Question: which of 9 crystals of space group P-6m2 reaches an elastic constant C11 of 475.8 GPa, to within 20.0 GPa? Candidates are run one after another with PET-MAD-S 1.6 in UPET 0.3.1. From earlier calculations, the candidates have the following values of mean nearest-neighbour distance:

| candidate | mean nearest-neighbour distance (Å) |
|---|---|
| HfWN2 | 2.185 |
| TaMo3As4 | 2.568 |
| CaLiY6 | 3.568 |
| La2Be3Sb4 | 2.576 |
| ScTaP2 | 2.560 |
| Zr4HgGeC2 | 2.481 |
| K2Be2SbAs | 2.715 |
| Ti4InSbC2 | 2.344 |
| Cs3Br2Cl | 3.580 |

In earlier results for crystals of space group P-6m2, the ones with a larger mean nearest-neighbour distance have mostly had a lower elastic constant C11. We use this to pick the next candidate. Starting with Zr4HgGeC2, we get 224.6 GPa. That is too low, so next comes a crystal with a smaller mean nearest-neighbour distance: HfWN2, at 2.185 Å. It gives 520.2 GPa. The last two results, joined by a straight line, point to a mean nearest-neighbour distance near 2.229 Å. Of the remaining crystals, Ti4InSbC2 fits best (2.344 Å). Its result is 236.5 GPa. No match this time. For the target (475.8 GPa), the results and the selection rule point to a mean nearest-neighbour distance somewhere between 2.185 Å and 2.344 Å, and none of the candidates left to try lies there. Closest so far: HfWN2, with 520.2 GPa.